**Finding the strain along [100] under uniaxial stress at which SnSiO4 (Cmmm) reaches a target band gap**

To find the strain along [100] under uniaxial stress that brings the band gap of SnSiO4 (Cmmm) to 2.184 eV (tolerance 0.010 eV), we ran a series of PBEsol calculations in VASP 6.6.1. Within this study, runs can be made at -1.6, -0.8, 0, +0.8 and +1.6 % and at no other setting.

Our initial setting of 0 % gives 2.071 eV. This is too low. Since one run does not show which direction to take, a second run was made at +0.8 %, giving 2.001 eV. From a straight line through the two most recent points, the target lies at roughly -1.29 %. At -1.6 %, the closest setting available, we obtain 2.216 eV. With the target bracketed by -1.6 % and 0 %, a run at the intermediate setting -0.8 % yields 2.143 eV. Linear interpolation between the results for the adjacent settings -1.6 % and -0.8 % reaches the target of 2.184 eV at about -1.25 %, but no available setting lies there. Both results fall outside the tolerance, and the closer one, 2.216 eV, belongs to -1.6 %.